### Dependence of the density of CdPbH4 (P4/mmm) on the pressure

This section determines the pressure that brings the density of CdPbH4 (P4/mmm) to 7.9 g/cm³, to within 0.1 g/cm³, using PET-OMAD-S as implemented in UPET. Calculations are available only at the settings 0, 2, 4 and 6 GPa.

The initial run is made at 0 GPa and gives 7.4 g/cm³. The value so far is too low. Since pressure raises the density, the next run used 4 GPa, which gave 7.9 g/cm³. This meets the target of 7.9 g/cm³ within the tolerance, and the search concludes after two runs.